Target: a formation energy of -0.5616 eV/atom, within 0.0200 eV/atom. Candidates: 9 crystals of space group Cm that contain selenium. Each is calculated in turn with PBEsol, using CP2K 2026.2.

For all candidates, the mean atomic mass is already available:

| candidate | mean atomic mass (u) |
|---|---|
| Zn2Cd2SeS3 | 66.3 |
| Ge3Sn2Te2Se2S | 90.1 |
| Sb4Te3Se3 | 110.7 |
| NaLiAs2Se4 | 62.0 |
| Cd2Cu2SeS3 | 65.9 |
| TiSn3TeSe3S4 | 74.7 |
| LiAsSe2 | 60.0 |
| Au2GeSe3 | 117.2 |
| TiSn3Te3SeS4 | 82.8 |

Since earlier results for crystals of space group Cm that contain selenium mostly pair a higher mean atomic mass with a higher formation energy, the search is guided by the mean atomic mass.

First candidate: Sb4Te3Se3, with -0.0089 eV/atom. To lower the result, the next crystal has a lower mean atomic mass: NaLiAs2Se4, 62.0 u, giving -0.5048 eV/atom. The result is above the target. A lower mean atomic mass is needed, so LiAsSe2 (60.0 u) comes next and gives -0.5527 eV/atom. This is the crystal sought, and the search stops here after three runs.